The goal is the biaxial strain in the (001) plane at which NaV4SbO12 (P-1) has a band gap of 2.54 eV, to within 0.01 eV. Each run uses HSE06 in VASP. The geometries come from an earlier relaxation with PBEsol. Only 0, +1, +2 and +3 % are open to calculation.

At +2 %, the result is 2.47 eV. The value is too low. One run cannot tell the direction. We try +3 % next and get 2.54 eV. With 2.54 eV, the run at +3 % meets the target of 2.54 eV. In total, two runs were needed.